We are given 13 crystals of three elements and need one with an effective electron mass of 0.307 mₑ, to within 0.020 mₑ. Candidates are calculated one by one using PBE in CP2K. Earlier calculations give the following values of band gap for the candidates.

```
candidate,structure,band gap (eV)
CsCu2Cl3,Cmcm,1.61
GeSiO3,Amm2,2.75
LuTaO4,C2/m,3.85
Mg2PbSe3,P-3m1,0.94
Sc2ZnO4,spinel,2.96
Na8SO3,Pm-3m,1.73
NaInF4,R-3m,3.86
LaScO3,P-6m2,1.32
Cd2As3I,C2/c,0.70
Ca2SbI,P3m1,1.64
Sr2H3I,P-3m1,2.13
ZrSi5C6,P3m1,0.69
RbClO4,F-43m,5.02
```

Since earlier results for crystals of three elements show that a larger band gap mostly comes with a larger effective electron mass, the band gap serves as a guide. Starting with Sr2H3I, the calculation gives an effective electron mass of 0.536 mₑ. To bring the result down, the search picks a crystal with a smaller band gap: ZrSi5C6 (0.69 eV). It gives 0.305 mₑ. That result matches the target of 0.307 mₑ, and the search stops after two runs.